This page records a search among 13 films that contain sodium for a surface energy of 0.23 J/m² (tolerance 0.04 J/m²). Each candidate was calculated individually with r2SCAN as implemented in the unnamed plane-wave code. Earlier calculations provide the mean nearest-neighbour distance for every candidate, as given in the following table.

```
candidate           crystal structure    film  mean nearest-neighbour distance (Å)
NaCdSb(010)                      Pnma  11.8 Å                                 2.96
KNaSe(110)               half-Heusler   5.2 Å                                 2.97
Na2In3AgS6(010)                  C2/m   5.7 Å                                 2.56
NaBiO3(11-20)                     R-3   8.4 Å                                 2.11
Na4MgTe2Cl2(100)               I4/mmm   5.9 Å                                 2.75
Na6ZnSn2(010)                    C2/m   8.2 Å                                 2.90
NaLiCl2(11-20)                   R-3m   9.4 Å                                 2.52
NaMoO2(11-20)                    R-3m   8.5 Å                                 2.10
NaNbO3(11-20)                     R3c   5.5 Å                                 1.97
Na3VO4(100)                     I-42m  10.0 Å                                 1.90
ThNa2F6(10-10)                  P-62m  20.7 Å                                 2.26
NaLi2Sc3N3Cl3(010)                 Cm   5.0 Å                                 2.08
Na2HfZnO4(010)                   C2/m   6.3 Å                                 2.06
```

In earlier results for films that contain sodium, crystals with a larger mean nearest-neighbour distance have mostly shown a lower surface energy. This observation is used to choose among the candidates. Starting with Na2In3AgS6(010), the result is 0.65 J/m². As the result exceeds the target, the search moves to a larger mean nearest-neighbour distance. The next candidate, KNaSe(110) (2.97 Å), yields 0.22 J/m². The result falls within the tolerance, so this crystal is the one that was looked for, and the search ends after two runs.